Reaching a chosen density in Ti2TaWN4 (P3m1) by adjusting strain along [0001] under uniaxial stress

The question here concerns Ti2TaWN4 (P3m1): what strain along [0001] under uniaxial stress brings its density to 10.76 g/cm³, give or take 0.01 g/cm³? Calculations with PBEsol, carried out in VASP, provide the answer. For this question we are restricted to runs at 0, +0.8, +1.6 and +2.4 %.

A first calculation at +2.4 % returns 10.67 g/cm³.

The result up to this point is too low. It is known that stretching a crystal usually lowers its density, so the setting has to be shifted accordingly, and with +0.8 % the calculation gives 10.76 g/cm³. At +0.8 % we obtain 10.76 g/cm³, close enough to 10.76 g/cm³, so the search is complete after two runs.